The question is at which pressure the linear thermal expansion coefficient at 300 K of Pt (fcc) reaches 7.46 ×10⁻⁶/K, within 0.08 ×10⁻⁶/K. This can be answered with calculations using PBEsol in VASP. Only the following settings can be run: 0, 2.5, 5 and 10 GPa.

The first calculation is at 10 GPa and yields 6.78 ×10⁻⁶/K. At an end of the range, the first value was too low. There is nothing further out to try, so the search steps inward to 5 GPa, where the value is 7.45 ×10⁻⁶/K. That falls within the tolerance around the target, which ends the search.